## Matching a set volume per atom within a group of crystals that contain indium

There are 13 crystals that contain indium to choose from. We look for one with a volume per atom of 11.837 Å³, within 0.600 Å³. The volume per atom is calculated with SevenNet-0 in SevenNet, one candidate at a time. The table below lists the candidates with their known mean atomic mass.

```
candidate      structure  mean atomic mass (u)
AlIn2AsP2           P3m1                  65.6
In6IrSi2O8         Fm-3m                  62.7
In4PN3              Pmm2                  66.5
InCuSe2         P6_3/mmc                  84.1
YInN2             P4/mmm                  57.9
Al3In2BN6             Cm                  33.8
In5Ag4Au3             Cm                 133.0
Al2Ga3InAs4N2         Cm                  58.8
Al2InBN4              Cm                  29.5
ZnIn4SiN6             Cm                  53.1
LuScAlInO6            R3                  45.8
Al2InBP4            Pmm2                  37.9
InAlN2            Pmc2_1                  42.5
```

Among crystals that contain indium, a higher mean atomic mass mostly goes with a larger volume per atom. This is known from earlier results. It guides the choice of candidates.

The first calculation is for ZnIn4SiN6. It gives 14.157 Å³. Too high. We move to a lower mean atomic mass and choose InAlN2 (42.5 u). The result is 13.115 Å³. A linear estimate from the last two results points to a mean atomic mass near 29.5 u. The closest remaining candidate is Al2InBN4 (29.5 u). The result is 10.613 Å³. A straight line through the last two results puts the target at a mean atomic mass of about 35.9 u. Of the remaining candidates, Al2InBP4 comes nearest, with 37.9 u. It gives 19.273 Å³. The last two results give a linear estimate. The target should lie at a mean atomic mass of about 30.7 u. Among those left, Al3In2BN6 is closest at 33.8 u. It yields 11.451 Å³. This is the crystal we were looking for. The search stops here.